The task is to identify, from 12 crystals that contain potassium, a crystal whose formation energy equals −2.4213 eV/atom within 0.0800 eV/atom. I proceed candidate by candidate, calculating the formation energy with PBEsol in Quantum ESPRESSO.

From earlier calculations, the volume per atom of each candidate is already known. I list these values in the following table.

| candidate | volume per atom (Å³) |
|---|---|
| KInO2 (R-3m) | 16.75 |
| K2ZnCdF6 (P4/mmm) | 15.22 |
| KLaZrSnO6 (I-4) | 13.45 |
| KCuAgI3 (Pmm2) | 32.24 |
| KYMgN2 (P-4m2) | 21.17 |
| K2Hg3Si2S8 (C2) | 25.04 |
| K2Na2Br2O (I4/mmm) | 27.44 |
| KAuTe (P6_3/mmc) | 30.68 |
| CsK (P4/mmm) | 86.34 |
| KCuTe (P6_3/mmc) | 27.70 |
| KNa3O2 (Pn-3m) | 16.21 |
| CsKMgSe2 (P-4m2) | 33.29 |

My choice is guided by earlier results for crystals that contain potassium, in which those with a larger volume per atom mostly also show a higher formation energy.

A first calculation, for CsKMgSe2, gives −0.8453 eV/atom.

Too high. The next choice is therefore K2ZnCdF6, with a smaller volume per atom of 15.22 Å³. Its result is −2.4654 eV/atom.

That matches the target of −2.4213 eV/atom, and the search among the crystals is complete.